Target for this search: a uniaxial stress of 6.219 GPa for WMoN2 (Imm2), within 0.700 GPa, set by choosing the strain along [010] under uniaxial stress. The runs are done with PBEsol in VASP. We can run the calculations at -1, -0.5, +0.5 and +1 %, and at no other settings.

At +0.5 %, the first result is 3.384 GPa. At present the value is too low. Physics tells us that more stretching needs more tensile stress, so +1 % comes next. Its result is 6.689 GPa. The search is complete after two runs, since the value meets the tolerance.